Target: an effective electron mass of 0.38 mₑ ± 0.02 mₑ. Candidates: 12 crystals of space group Pmm2. Method: PBE, GPAW 26.7.0, one candidate per run. Values of band gap from earlier calculations are given for all candidates in the table below.

| candidate | band gap (eV) |
|---|---|
| MgCd2SnS4 | 1.2 |
| MgCd2SnO4 | 0.9 |
| YTlSeO | 0.5 |
| BaCaZr2O6 | 3.3 |
| MgCd2SnSe4 | 0.9 |
| Ca2MgCdF8 | 4.8 |
| MgZnCd2Te3Se | 0.9 |
| Cd4TeSe2S | 0.3 |
| BaCaHf2O6 | 3.5 |
| YAgSO | 0.7 |
| Mg2ScTaO6 | 2.6 |
| Sr2HfPbO6 | 0.8 |

Earlier work on crystals of space group Pmm2 shows that a larger band gap is mostly found together with a larger effective electron mass, and this is used to direct the search. The first candidate is BaCaZr2O6, and its effective electron mass comes out at 0.67 mₑ. The result exceeds the target. The next candidate therefore has a smaller band gap: MgCd2SnS4 (1.2 eV), which gives 0.39 mₑ. The result matches the target of 0.38 mₑ, so this crystal is the one looked for, found after two runs.